Finding a match for a given electron affinity in films with (111) faces that contain chlorine

Search among 8 films with (111) faces that contain chlorine for an electron affinity of 2.08 eV, tolerance 0.10 eV. Method: r2SCAN in VASP 6.6.1, one candidate per run. Earlier runs already give the band gap for all candidates. See the table.

<table>
<tr><th>candidate</th><th>crystal structure</th><th>film</th><th>band gap (eV)</th></tr>
<tr><td>Cs2SnCl6(111)</td><td>Fm-3m</td><td>17.9 Å</td><td>3.308</td></tr>
<tr><td>CaCl2(111)</td><td>fluorite</td><td>15.3 Å</td><td>5.580</td></tr>
<tr><td>Rb2TeCl6(111)</td><td>Fm-3m</td><td>18.3 Å</td><td>2.836</td></tr>
<tr><td>BaCl2(111)</td><td>fluorite</td><td>12.8 Å</td><td>6.097</td></tr>
<tr><td>Cs2TeCl6(111)</td><td>Fm-3m</td><td>18.1 Å</td><td>2.957</td></tr>
<tr><td>Rb2SnCl6(111)</td><td>Fm-3m</td><td>11.7 Å</td><td>3.264</td></tr>
<tr><td>Rb2PdCl6(111)</td><td>Fm-3m</td><td>22.8 Å</td><td>1.504</td></tr>
<tr><td>Si3Cl(111)</td><td>–</td><td>9 Å, H-capped, Cl at the surface</td><td>1.154</td></tr>
</table>

In earlier results for films with (111) faces that contain chlorine, band gap and electron affinity mostly move in opposite directions. A larger band gap points to a smaller electron affinity. The next candidate is picked on that basis.

1. First candidate: Rb2SnCl6(111). Its electron affinity is 3.96 eV.
2. Too high. Next is a crystal with a larger band gap: CaCl2(111), at 5.580 eV. It gives 2.10 eV.

The target was 2.08 eV. This crystal meets it, so the search stops.